Using PBE in the unnamed plane-wave code, I search for the biaxial strain in the plane normal to [001] at which the volume per atom of KBr (rock salt) equals 39.59 Å³, within 0.10 Å³. For this question, I am limited to -3, -2.5, -2, -1.5, -1, -0.5, 0, +0.5, +1, +1.5, +2, +2.5 and +3 %.

A run at -0.5 % comes first, and it yields 37.37 Å³.

My result is too low at this point. Since stretching a crystal usually gives it more volume, the next setting should be 0 %. It gives 37.69 Å³.

A linear estimate based on the last two runs gives about +2.97 %. Since +3 % is the nearest setting available, I run it and find 39.60 Å³.

This result lies within the tolerance of the target value, so no further run is needed.